# Selecting a crystal from crystals that contain lutetium by its formation energy

Among 14 crystals that contain lutetium, the workflow searches for one with a formation energy of -1.85 eV/atom within 0.10 eV/atom. The formation energy is obtained from PBE calculations in the unnamed plane-wave code, one candidate at a time.

Earlier calculations provide the volume per atom for every candidate, as shown in the following table.

```
candidate   structure  volume per atom (Å³)
LuAlO3            R32                  11.3
LaLuAl2O6       I-42m                  10.7
LuTaO4             C2                  12.9
LuYAl2O6        P-3m1                  11.8
LaLu3S4         Pm-3m                  21.2
LuYTi2O6       P4/mmm                  11.7
Lu3ScS4         Pm-3m                  19.1
Lu3Sc5Te        P-62m                  26.0
LuCuSeS        I4_1md                  20.8
LuAlO3           R-3c                  10.2
Lu2Ni3Si5        Ibam                  14.7
LuScTaNbO8         P2                  12.3
LuInO3           R-3c                  14.3
LuYTa2O8           P2                  12.5
```

The choice of candidates is guided by earlier results for crystals that contain lutetium: there, a larger volume per atom mostly comes with a higher formation energy.

Starting with LuAlO3 (R32), the calculated formation energy is -3.08 eV/atom.

Since the value is too low, a candidate with a larger volume per atom is chosen next. This is Lu3ScS4, whose volume per atom is 19.1 Å³, and its result is -1.84 eV/atom.

That meets the target of -1.85 eV/atom within the tolerance, and the search stops after two runs.